The task was to determine the biaxial strain in the (010) plane that brings the volume per atom of CdHgTeSe (Pmm2) to 29.71 Å³ within 0.08 Å³. I used Stillinger-Weber in LAMMPS for this. Only the settings -4.5, -3, -1.5 and 0 % can be run, and no values in between.

I began at 0 %, which gave 30.78 Å³. It is known that stretching a crystal usually gives it more volume. As the value was too high, the next run used −3 %, and the result was 29.75 Å³. As this is within the tolerance, no further runs were needed. The search took two runs in total.